It is asked which of 12 crystals that contain chlorine has a volume per atom of 40.9 Å³, within 0.9 Å³. The volume per atom is calculated with PBE in VASP 6.6.1 for one candidate at a time. The candidates are listed below together with their mean atomic mass, which is already known.

```
candidate         mean atomic mass (u)
ZrBr2Cl (P6/mmm)                    72
Si4Cl (Pm-3m)                       30
TiCl2F (P-6m2)                      34
CaClF (P4/nmm)                      32
AlTlCl3 (R-3c)                      68
LiBiCl6 (Fm-3m)                     54
CdCl3 (Pm-3n)                       55
AgPbCl4 (P4/mmm)                    76
CsCl (rock salt)                    84
LaTlCl4 (R-3m)                      81
RuSiCl (P4/nmm)                     55
Sc2ICl (P4/mmm)                     63
```

Among crystals that contain chlorine, earlier results indicate that the volume per atom is mostly larger where the mean atomic mass is higher. The candidates are selected with this in mind.

The search begins with AgPbCl4, and its volume per atom is found to be 26.3 Å³. To raise the result, a crystal with a higher mean atomic mass is required, and CsCl, with 84 u, is selected. It gives 44.3 Å³. A straight line through the last two results places the target at a mean atomic mass of about 82 u. Of the candidates left, LaTlCl4 comes nearest, with 81 u, and it gives 31.8 Å³. For a target of 40.9 Å³, the results and the rule of the search point to a mean atomic mass between 81 u and 84 u. None of the candidates not yet computed has a mean atomic mass in this range, and the search was therefore concluded after three runs. The closest result was that of CsCl, at 44.3 Å³.